Pressure needed for a chosen lattice parameter a in Pd2PbO3 (Cmmm)

Which pressure brings the lattice parameter a of Pd2PbO3 (Cmmm) to 4.083 Å? We accept results within 0.001 Å. Each run is done with UPET at the PET-MAD-S 1.6 level. The list of possible settings is fixed: 0, 4, 8 and 12 GPa. Runs at other settings are not possible.

The first run, at 8 GPa, gives 4.070 Å. The search stands at a value that is too low. It is known that pressure usually shortens the lattice parameters. Following that, the next setting is 4 GPa. It gives 4.075 Å.

Drawing a straight line through the last two results gives about −2.4 GPa. The next run is at 0 GPa, the nearest option. The result is 4.084 Å. The result falls within the tolerance. The search is done, with three runs in total.